ZrTiSi4 (F222) and biaxial strain in the (010) plane: a step-by-step search for a wanted mean nearest-neighbour distance

Suppose we want the mean nearest-neighbour distance of ZrTiSi4 (F222) to be 2.610 Å, within 0.004 Å. At which biaxial strain in the (010) plane does this happen? We find out through calculations with PET-OMat-S, run in UPET 0.3.1. Only -1.6, -0.8, 0, +0.8 and +1.6 % are available as settings for the runs, and any answer must be chosen from among them.

The first run is made at +0.8 % and gives a value of 2.628 Å. With a value that is too high, we can use what physics tells us to pick the next setting. In this case stretching a crystal usually moves its atoms apart, which points toward -0.8 %, and that setting gives 2.589 Å.

The last two runs define a straight line that crosses the target at around +0.06 %. At 0 %, the closest setting to that, the result is 2.608 Å. That result is close enough to the target, 2.610 Å, and the search ends after three runs.